We look for the biaxial strain in the (0001) plane that gives Ti2CN (R-3m) a mean nearest-neighbour distance of 2.124 Å, within 0.002 Å, using CHGNet 0.3.0 calculations in the chgnet package. You may choose from -3, -2, -1 and 0 %, and no other settings are possible.

Starting at 0 %, the result is 2.127 Å. So far the result is too high, and it is known that stretching a crystal usually moves its atoms apart. The search therefore continues with -2 % and obtains 2.114 Å.

Since the results at -2 % and 0 % lie on either side of the target, -1 % is tried next and gives 2.119 Å. Since 2.124 Å lies between the results for the adjacent settings -1 % and 0 %, and neither is within the tolerance, no available setting fits. The best we can report is 0 %, giving 2.127 Å. Linear interpolation between the two suggests about -0.4 %.